This part looks for the pressure that gives Cu2WSe2S2 (Fmm2) a minimum direct gap of 1.24 eV, within 0.01 eV. All runs use PBE in PySCF 2.15.1. The geometries come from an earlier relaxation with PBE+D3(BJ). Calculations are only available at the following settings: 0, 2, 4 and 6 GPa.

To begin with, we calculate at 0 GPa and get 1.38 eV.

A first run at the outermost setting gave a value that was too high. The only way to go from there is toward the other end, so we tried 4 GPa next and got 1.24 eV.

This is close enough to the target of 1.24 eV, and the search ends after two runs.